The task is to find the biaxial strain in the (110) plane at which TiNbPb2O6 (P4/mmm) has a volume per atom of 12.51 Å³, within 0.02 Å³. For this, calculations are made with LDA in VASP 6.6.1. Calculations can be run only at the following settings: 0, +1.2, +2.4 and +3.6 %.

First, the calculation is run at 0 %, giving 12.36 Å³. The result obtained so far is too low. This can be corrected by using the fact that stretching a crystal usually gives it more volume. On that basis +2.4 % is chosen, giving 12.66 Å³. The next setting is found with a straight line through the last two runs, which meets the target at about +1.2 %. At +1.2 %, the nearest setting available, a value of 12.50 Å³ is obtained. The result is close enough to the target, 12.51 Å³, and no further runs are needed. In total, three runs were made.